Calculations with PET-OMAD-S, run in UPET 0.3.1, are used to locate the strain along [100] under uniaxial stress at which the mean nearest-neighbour distance of CoW2B2 (Immm) comes to 2.1028 Å, with a tolerance of 0.0006 Å. Calculations are available at -1, -0.5, 0, +0.5 and +1 % and at no other settings.

At 0 %, the starting point, the result is 2.0990 Å.

The value so far is too low. Since stretching a crystal usually moves its atoms apart, the next setting is +1 %, which gives 2.1045 Å.

Drawing a straight line through the two latest points, one expects the target at roughly +0.69 %. At +0.5 %, the nearest setting available, the calculation gives 2.1016 Å.

For the target of 2.1028 Å, the search ends without a match. The adjacent settings +0.5 % and +1 % fall on either side of it, neither within the tolerance. Closest is +0.5 %, at 2.1016 Å, and a straight line between the two results meets the target near +0.71 %.